Target: a density of states near the Fermi level of 0.46 states/eV per atom, within 0.03 states/eV per atom, among 16 films that contain niobium. Candidates were calculated one by one with LDA in VASP 6.6.1. The table gives the mean nearest-neighbour distance of each candidate, taken from earlier calculations.

| candidate | crystal structure | film | mean nearest-neighbour distance (Å) |
|---|---|---|---|
| Ba2TiNbS6(10-10) | P-3m1 | 5.8 Å | 2.55 |
| NbAlRu2(110) | Heusler | 4.3 Å | 2.50 |
| Ti2NbN3(001) | I4/mmm | 12.8 Å | 2.06 |
| Ta2NbAl9(100) | C2/m | 12.7 Å | 2.67 |
| TiNb2Al9(100) | C2/m | 13.6 Å | 2.66 |
| Ta3Nb2N5(11-20) | – | 7 Å, Nb at the surface | 2.12 |
| NbAlN2(11-20) | R-3m | 7.2 Å | 2.00 |
| TaNb2CN2(010) | Immm | 6.6 Å | 2.11 |
| TaNbN2(11-20) | P-6m2 | 7.3 Å | 2.12 |
| NbWB2(010) | Amm2 | 9.6 Å | 2.06 |
| NbW(100) | Cmmm | 6.4 Å | 2.63 |
| TiTaNbMo3(010) | Cmm2 | 4.5 Å | 2.56 |
| NbWO4(100) | Cmmm | 10.4 Å | 1.95 |
| Nb2AsP(010) | Imm2 | 6.8 Å | 2.48 |
| NbW2CN2(11-20) | P-6m2 | 8.7 Å | 2.11 |
| Zr2NbB6(11-20) | – | 9 Å, Nb at the surface | 2.00 |

Going by earlier results for films that contain niobium, candidates with a larger mean nearest-neighbour distance should mostly have a higher density of states near the Fermi level, so the choice is made on that basis. For Ta2NbAl9(100), the first candidate, the density of states near the Fermi level is 0.58 states/eV per atom. That is too high, so next is a crystal with a smaller mean nearest-neighbour distance: TiTaNbMo3(010), at 2.56 Å. It gives 1.09 states/eV per atom. The rule of thumb fails for TiTaNbMo3(010), whose result moved away from the target. Clearly the mean nearest-neighbour distance is not the whole story, and the search continues. Since the value was above the target, the search moved to a smaller mean nearest-neighbour distance with TaNb2CN2(010), at 2.11 Å, which gave 0.61 states/eV per atom. From the last two runs, a linear estimate points to a mean nearest-neighbour distance of about 1.97 Å. NbWO4(100), with 1.95 Å, is closest among the rest and yields 0.48 states/eV per atom. The search ends with NbWO4(100), which gives 0.48 states/eV per atom, after four runs in all.